Which of 13 films that contain boron has a minimum direct gap of 0.8 eV, within 0.1 eV? To answer this, the minimum direct gap is calculated candidate by candidate at the LDA level using VASP 6.6.1.

The table below gives the mean nearest-neighbour distance of each candidate, taken from previous calculations.

```
candidate,crystal structure,film,mean nearest-neighbour distance (Å)
Al3BAs4(11-20),R3m,9.6 Å,2.277
B3SbAsP(11-20),P3m1,6.8 Å,1.997
BP(110),zinc blende,7.9 Å,1.910
LiBSe2(11-20),P3m1,5.3 Å,2.065
BN(11-20),wurtzite,3.8 Å,1.448
InBAs2(11-20),R3m,7.5 Å,2.176
InBP2(11-20),R3m,7.2 Å,2.069
B3SbAs2(100),Imm2,6.9 Å,2.050
Ga3B2N5(110),–,"8 Å, B at the surface",1.699
B2PN(11-20),R3m,5.8 Å,1.563
GaBP2(11-20),R3m,5.2 Å,1.994
B3PN2(100),Imm2,5.5 Å,1.557
GaB2AsN2(010),Cm,7.5 Å,1.668
```

Previous results for films that contain boron reveal an inverse correlation: those with a larger mean nearest-neighbour distance mostly exhibit a smaller minimum direct gap. This informs the order of evaluation.

The search starts with B3SbAsP(11-20), yielding 0.4 eV.

With the value too low, a smaller mean nearest-neighbour distance is sought, and BP(110) (1.910 Å) is selected. It returns 1.0 eV.

From a linear estimate through the last two points, the target should lie at a mean nearest-neighbour distance of approximately 1.939 Å. We therefore calculate GaBP2(11-20) (1.994 Å), the nearest remaining candidate, obtaining 0.8 eV.

As this matches the target within the tolerance, the crystal sought has been found and the search terminates.